**A target minimum direct gap among crystals that contain nitrogen**

Of 10 crystals that contain nitrogen, one is sought whose minimum direct gap is 1.9 eV, within 0.1 eV. Runs use PBE in Quantum ESPRESSO 7.5, one candidate after another. The mean nearest-neighbour distance of every candidate is already known from earlier calculations. The values are these.

| candidate | structure | mean nearest-neighbour distance (Å) |
|---|---|---|
| YAl4N5 | Immm | 2.04 |
| NaGe2N3 | Cmc2_1 | 1.93 |
| LuAlN2 | P4/mmm | 2.24 |
| ZrCdN2 | R-3m | 2.30 |
| SrZrN2 | R-3m | 2.38 |
| AlB3N4 | P3m1 | 1.59 |
| SiGe3N4O2 | P1 | 1.75 |
| GaIn2N3 | Cmc2_1 | 2.07 |
| Y3Sc2GaN6 | P3m1 | 2.32 |
| LaHfNO2 | Pmma | 2.16 |

Earlier results for crystals that contain nitrogen show that those with a larger mean nearest-neighbour distance mostly have a smaller minimum direct gap. This guides the choice here, though the rule is drawn from crystals that contain nitrogen only.

For Y3Sc2GaN6, the first candidate, the minimum direct gap is 1.0 eV. The result falls short. Choosing a smaller mean nearest-neighbour distance leads to LaHfNO2 (2.16 Å), which gives 1.4 eV. Linear estimate from the last two results: a mean nearest-neighbour distance of about 1.96 Å. The closest remaining candidate is NaGe2N3, at 1.93 Å. It gives 2.5 eV. Joining the last two points with a straight line gives a mean nearest-neighbour distance near 2.06 Å. GaIn2N3, with 2.07 Å, is nearest among the rest and gives 0.2 eV. A straight line through the last two results puts the target at a mean nearest-neighbour distance of about 1.97 Å. Of those left, YAl4N5 comes nearest (2.04 Å) and gives 1.9 eV. Having found the crystal that meets the target, the search stops after five runs.